This entry seeks, among 11 crystals of space group C2/m, one with a density of 6.18 g/cm³, within 0.07 g/cm³. The density is calculated for one candidate at a time with PBE+D3(BJ) in the unnamed plane-wave code. The table lists the candidates with their known mean atomic masses.

```
candidate      mean atomic mass (u)
Bi2Sb2Te3S3                     114
InSe                             97
Zr2Hg2P3Cl3                      78
Sb2As2Te3Se2S                    97
CuBr2                            74
Si3GeO8                          24
Zr3Se4S2                         73
As2Se2S                          68
Bi7Br3                          170
Sn2SeS3                          69
ZrSnSe4                          88
```

Within crystals of space group C2/m, earlier results link a higher mean atomic mass to a higher density in most cases, which guides the choice of candidates.

Starting with Bi2Sb2Te3S3 gives 6.55 g/cm³. Since the result exceeds the target, InSe follows, its mean atomic mass being lower at 97 u. The result is 6.21 g/cm³. This crystal matches the target of 6.18 g/cm³ and is the one that was looked for. The search ends after two runs.